The question was which of 14 crystals that contain lithium had a bulk modulus of 159 GPa, within 3 GPa. The bulk modulus was calculated for one candidate at a time with PET-OMAD-S in UPET. Values of volume per atom from earlier calculations were available for all candidates and are given below.

```
candidate   structure  volume per atom (Å³)
SrLi4Se2I2     P4/mmm                  27.3
LiMoS2           R-3m                  14.8
Li7Mg           P-6m2                  20.2
NaLiAl2Se4     P4/mmm                  18.9
LiAsF6            R-3                  12.3
Li2HgI4         P-42m                  35.1
NaLi2Ga2       I4/mmm                  20.6
LiI          wurtzite                  31.8
LiAlPI            R3m                  25.3
Li2TaNbSe6        R-3                  20.8
LiPd          WC type                  13.5
Na2LiPb         F-43m                  24.8
Li2WGeO6          R-3                   9.5
NaLi3Cr2O8       C2/m                  11.5
```

For crystals that contain lithium, earlier results indicated that the bulk modulus was mostly lower where the volume per atom was larger. This rule guided the search.

The first candidate was NaLiAl2Se4, whose bulk modulus came out as 61 GPa. The value lay below the target, so Li2WGeO6, with a smaller volume per atom (9.5 Å³), followed. It gave 160 GPa. This was the crystal sought, and the search ended after two runs.